For Ba2ZrSnO6 (Fm-3m), the question was which pressure would bring the static permittivity to 22.01, within 0.10. Runs with r2SCAN in the unnamed plane-wave code were made to settle it. Only 0, 1.5, 3 and 4.5 GPa were open to calculation, so the answer had to be chosen from among these values.

The first run, at 0 GPa, gave 24.23. With the first run at the end of the available range and its result too high, every remaining candidate lay on one side. We took 1.5 GPa next and obtained 23.36. According to a straight line through the two latest points, the target lay near 3.8 GPa. A run at 4.5 GPa, as close to this as possible, gave 21.94. The value was within the tolerance of the target, which ended the search.